The density of ZrFe6Ge6 (P6/mmm) depends on the share of Ge replaced by Si. Using PBEsol in GPAW, we search for the setting that brings it to 8.366 g/cm³, within 0.100 g/cm³. The setup permits calculations at 0, 16.7, 50, 83.3 and 100 %, and no other values can be chosen.

Starting at 83.3 %, the value comes out as 6.665 g/cm³. This is too low. Since a single run does not show in which direction to proceed, a second run is made at 50 %. It gives 7.389 g/cm³.

According to a straight line through the last two points, the target lies at roughly 5 %. At 0 %, the nearest available setting, the value is 8.400 g/cm³. At 0 % the value of 8.400 g/cm³ is close enough to the target, and the search is complete.